For Ga2In4Sb3As3 (C2), the strain along [001] under uniaxial stress was varied to bring the mean nearest-neighbour distance to 2.5492 Å, within 0.0004 Å. Each run was a PET-OMAD-S+D3(BJ) calculation in UPET. The only settings at which runs could be carried out were -1.2, 0, +1.2 and +2.4 %.

The first run, at 0 %, gave 2.5468 Å. At this point the value was too low. From physics, stretching a crystal usually moves its atoms apart. Following this, +1.2 % was run next and gave 2.5494 Å. The result was within the tolerance, and the search ended here after two runs. By interpolating between the runs, I estimated that exactly 2.5492 Å would be reached at about +1.11 %.